Task: find the biaxial strain in the (001) plane at which the density of Ba2IrO4 (I4/mmm) reaches 8.27 g/cm³, within 0.02 g/cm³. Calculations with PBEsol in VASP answer this. The answer must come from runs at -2, -1, 0, +1 and +2 %, since these are the only settings that can be computed.

At 0 %, the result is 8.39 g/cm³. Stretching a crystal usually lowers its density. As the value is too high, +1 % is the next setting to try. It gives 8.27 g/cm³. This is close enough to 8.27 g/cm³. The search is complete.